The maximum zone-centre phonon frequency without LO shift of GaInSbAs (R3m) should come to 204 cm⁻¹ (tolerance 1 cm⁻¹). The biaxial strain in the (0001) plane is varied, and each setting is calculated with PBE in the unnamed code. Runs can be done only at 0, +1.2, +2.4 and +3.6 %.

Beginning with 0 %, the value comes out at 207 cm⁻¹.

With the first run at the end of the range and the result too high, the search can only go one way. +1.2 % comes next and gives 204 cm⁻¹. That is within the tolerance of the target, so the search stops here.